### Which of the crystals of three elements has the wanted minimum direct gap

Target: a minimum direct gap of 6.3 eV, give or take 0.2 eV. Candidates: 9 crystals of three elements. Method: RS-DDH in the unnamed plane-wave code, one crystal per run. Before these calculations, the structures had been relaxed with r2SCAN.

For each candidate we already have the mean atomic mass:

| candidate | mean atomic mass (u) |
|---|---|
| ZnGeO3 (R-3) | 37.20 |
| MgAl2O4 (spinel) | 20.32 |
| LiBS2 (I-42d) | 20.47 |
| AuBS2 (I-42d) | 67.97 |
| BaSnO3 (cubic perovskite) | 60.81 |
| SrMgO2 (Cmcm) | 35.98 |
| BaSrO4 (Cmmm) | 48.16 |
| SrZnO2 (Cmcm) | 46.25 |
| Ag3AsO4 (R3c) | 57.82 |

For crystals of three elements, earlier results point one way: a higher mean atomic mass mostly comes with a smaller minimum direct gap. The choice of candidate follows this.

1. The first run, for BaSrO4, gives 5.5 eV.
2. Too low, so we go to a lower mean atomic mass: ZnGeO3 (37.20 u), which gives 5.3 eV.
3. ZnGeO3 moves us away from the target instead of toward it. The mean atomic mass alone does not settle it. We go on searching. Since that is too low, we pick a crystal with a lower mean atomic mass, namely SrMgO2 at 35.98 u. It gives 6.3 eV.

So this is the crystal we were looking for.